Let us find the pressure at which Si3Ge3Sn2 (P3m1) reaches a mean nearest-neighbour distance of 2.3708 Å, to within 0.0030 Å. We try settings one at a time, calculating each with CP2K 2026.2 at the LDA level. Keep in mind that results can be obtained for 0, 2, 4 and 8 GPa only, so those are the settings we can check.

Our first try is at 0 GPa, and it comes out at 2.4418 Å. With the result too high, we use a piece of physics: pressure usually brings the atoms closer together. That puts the next setting at 2 GPa, and the calculation gives 2.4223 Å. A straight line through the last two runs reaches the target at about 7.3 GPa. The nearest available setting is 8 GPa, and it gives 2.3729 Å. We are within the tolerance now, and the search stops.